A search of crystals of space group C2/m that contain oxygen for a given bulk modulus

The search covers 14 crystals of space group C2/m that contain oxygen for a bulk modulus of 113.71 GPa ± 4.00 GPa. Each candidate is calculated separately with PBE in the unnamed plane-wave code. The table lists the formation energy of every candidate, taken from earlier calculations.

| candidate | formation energy (eV/atom) |
|---|---|
| ZrHfO4 | -3.4392 |
| KHf2BiO6 | -2.5177 |
| MgGeO3 | -2.1106 |
| Cd2As2O7 | -1.2242 |
| Cd2P2O7 | -1.8860 |
| Y2O3 | -3.5293 |
| Cd2Bi2O7 | -0.7983 |
| Ba2LaSbO6 | -2.5897 |
| NaLi3H8Cl4O4 | -1.3631 |
| ZnWO3 | -1.6057 |
| BaAu2PbO4 | -1.0484 |
| Sr4NbAlO8 | -2.9096 |
| Mg4Zn3O7 | -2.0840 |
| Cd2Sb2O7 | -1.1789 |

The choice is guided by earlier results for crystals of space group C2/m that contain oxygen: where the formation energy is higher, the bulk modulus is mostly lower.

First run: KHf2BiO6, giving 79.97 GPa. ZrHfO4 follows, chosen for its lower formation energy of -3.4392 eV/atom. Result: 175.89 GPa. The last two results, joined by a straight line, point to a formation energy of about -2.8418 eV/atom. Next is Sr4NbAlO8 (-2.9096 eV/atom): 120.64 GPa. Estimating linearly, the target corresponds to a formation energy of about -2.8432 eV/atom. Ba2LaSbO6, at -2.5897 eV/atom, is run next and gives 114.95 GPa. That meets the target within the tolerance. This crystal is the one sought, and the search ends here.